We ask what pressure brings the lattice parameter c of ZrAl4C4 (P-3m1) to 21.43 Å, allowing a deviation of 0.03 Å. The answer is sought through calculations with r2SCAN in the unnamed code. Only the settings 0, 4, 8, 12 and 16 GPa are open to calculation, which means that the value in question has to be located within this fixed set.

The search opens with a run at 0 GPa, which gives 21.99 Å. It is known that pressure usually shortens the lattice parameters. With the current value too high, this fixes the side on which the search must continue, and the run with 8 GPa returned 21.68 Å.

Taking the last two results as lying on a straight line gives an estimate of about 14.5 GPa for the target. The closest setting available is 16 GPa, where the calculation gives 21.42 Å. This lies within the tolerance, and the search ends here.